**Crystals of two elements: identification of a crystal with a specified band gap**

Which of 10 crystals of two elements has a band gap of 1.73 eV within 0.10 eV? To answer this, the band gap was calculated candidate by candidate using revTPSS in VASP.

The candidates and their mean nearest-neighbour distances, as obtained in earlier calculations, are as follows.

<table>
<tr><th>candidate</th><th>structure</th><th>mean nearest-neighbour distance (Å)</th></tr>
<tr><td>MgSe</td><td>zinc blende</td><td>2.584</td></tr>
<tr><td>SnC</td><td>P6_3mc</td><td>2.190</td></tr>
<tr><td>PtGe</td><td>zinc blende</td><td>2.407</td></tr>
<tr><td>OsP2</td><td>Pnnm</td><td>2.274</td></tr>
<tr><td>InSn</td><td>CsCl type</td><td>3.231</td></tr>
<tr><td>SrAl2</td><td>cubic Laves</td><td>3.076</td></tr>
<tr><td>SiO2</td><td>rutile</td><td>1.771</td></tr>
<tr><td>TiO2</td><td>P6_222</td><td>1.823</td></tr>
<tr><td>CaSi2</td><td>P4_132</td><td>2.603</td></tr>
<tr><td>MnNi3</td><td>Cu3Au type</td><td>2.483</td></tr>
</table>

Among crystals of two elements, a larger mean nearest-neighbour distance has mostly gone with a smaller band gap in earlier results, and the selection was made accordingly. The calculation for CaSi2, taken first, yields 0.00 eV. This is below the target, so a crystal with a smaller mean nearest-neighbour distance was chosen next: SnC, whose mean nearest-neighbour distance is 2.190 Å. It gives 0.64 eV. Too low. Moving to a smaller mean nearest-neighbour distance, the next candidate is TiO2 (1.823 Å), which yields 3.47 eV. The search ended without a match. From the results obtained and the selection rule, the target crystal is expected to have a mean nearest-neighbour distance between 1.823 Å and 2.190 Å, but none of the untried candidates falls in this interval. The closest value was obtained for SnC, at 0.64 eV.